## Finding a target Fermi velocity among crystals that contain iron

We look for a crystal with a Fermi velocity of 2.963 ×10⁵ m/s, allowing 0.070 ×10⁵ m/s, among 10 crystals that contain iron. One candidate at a time is calculated with PBE in VASP. The table below lists each candidate with its mean atomic mass, which is known in advance.

```
candidate  structure  mean atomic mass (u)
Fe2PdPt         Pmmm                103.30
ZnFeNiSn        P4mm                 74.66
CrFe3           R-3m                 54.88
FeNi2Ge       P4/mmm                 61.47
ZrInFeAu        P4mm                114.71
FePd3           Pmmm                 93.78
FePdRh2         P4mm                 92.02
FeCoNi2         P4mm                 58.04
FeNi2Pt         P2/m                 92.08
FeNi2Rh         P3m1                 69.04
```

Within crystals that contain iron, the Fermi velocity has mostly been higher where the mean atomic mass is higher, according to earlier results. This rule, limited to crystals that contain iron, steers the choice of candidates.

The first candidate is Fe2PdPt, with a Fermi velocity of 4.226 ×10⁵ m/s. The value is too high. A lower mean atomic mass should help, so FeNi2Rh (69.04 u) is next. Its result is 2.073 ×10⁵ m/s. Because this is too low, we try FePd3, which has a higher mean atomic mass (93.78 u), and obtain 3.660 ×10⁵ m/s. That is too high, so the next candidate has a lower mean atomic mass: ZnFeNiSn, with 74.66 u. It gives 2.934 ×10⁵ m/s. The search ends with this crystal, after four runs.